MgCdC12 (P6/mmm): which pressure gives a mean nearest-neighbour distance of 1.6492 Å, to within 0.0050 Å? Calculations with PBEsol in GPAW 26.7.0 should answer this. Calculations are limited to the settings 0, 5, 10, 15 and 20 GPa.

Starting at 10 GPa gives 1.5888 Å. 5 GPa next, because the value is too low and pressure usually brings the atoms closer together. Result: 1.6105 Å. A straight line through the last two runs reaches the target at about −3.9 GPa. Nearest available setting is 0 GPa, which gives 1.6516 Å. Inside the tolerance, so search finished. Total: three runs.